**Adjustment of pressure to reach a target mean nearest-neighbour distance in Cu3Au4PdSn4 (C2/m)**

The aim is to determine at which pressure the mean nearest-neighbour distance of Cu3Au4PdSn4 (C2/m) reaches 2.635 Å, within 0.003 Å. This is addressed with calculations at the LDA level in the unnamed code. Calculations are available only at 0, 1.5, 3 and 6 GPa.

At 1.5 GPa, the starting point, the calculation gives 2.647 Å. The value obtained so far is too high. Since pressure usually brings the atoms closer together, the next setting is 6 GPa, which gives 2.627 Å. The last two results, joined by a straight line, point to about 4.2 GPa. The nearest available setting is used, at 3 GPa, and gives 2.641 Å. The target of 2.635 Å lies between the results for 3 GPa and 6 GPa, which are neighbouring settings, but neither result is within the tolerance. The closer of the two is 3 GPa, with 2.641 Å. Linear interpolation between the two results reaches the target at about 4.3 GPa.